## Finding the share of Te replaced by Se that brings Bi2Sb2Te5S (C2/m) to a chosen volume per atom

At which share of Te replaced by Se does the volume per atom of Bi2Sb2Te5S (C2/m) reach 26.7 Å³, within 0.2 Å³? Calculations with PBE+D3(BJ) in Quantum ESPRESSO 7.5 answer this. We can compute the crystal only at 0, 20, 60, 80 and 100 %.

We start at 60 % and obtain 28.5 Å³. That is too high, and one run does not show which way to go, so we try 0 %. It gives 31.1 Å³. Since the step worsened the result, the next run lies on the opposite side, at 80 %. It gives 27.8 Å³. The direction is right, the distance not yet. At 100 %, the value is 26.7 Å³. That meets the target of 26.7 Å³ within the tolerance, so no further runs are needed.

The following table collects each calculation from the text, in the sequence in which it ran.

```
share replaced (%)  volume per atom (Å³)
60                                  28.5
0                                   31.1
80                                  27.8
100                                 26.7
```